Calculations with SevenNet-0 in SevenNet 0.13.0 are used to find the share of S replaced by Se at which the lattice parameter a of Li2MgSnS4 (Pc) equals 6.87 Å to within 0.02 Å. Within this work, runs are possible at 0, 12.5, 50, 75 and 100 % and at no other settings.

With 0 % as the first setting, the result is 6.51 Å. Because the opening run already used the outermost setting and came out too low, the search could move in one direction only. The next run used 50 %, with the result 6.68 Å.

The last step went the right way but not far enough, so the next run is at 75 %, further on. It gives 6.76 Å. Since the last step did not go far enough, 100 % comes next, giving 6.86 Å. The tolerance is satisfied at this point, which concludes the search.